At which pressure does the effective hole mass of SiGePb2C4 (P3m1) reach 0.263 mₑ, within 0.007 mₑ? This question is answered by calculations with PBE in GPAW 26.7.0. Each run must use one of the following settings: 0, 5, 10 and 15 GPa.

A first calculation is made at 0 GPa. The result is 0.157 mₑ.

An extreme setting was tried first. Its result falls short of the target, which leaves settings on one side only. Next: 10 GPa, with 0.262 mₑ. This agrees with the target of 0.263 mₑ within the tolerance, which concludes the search after two runs.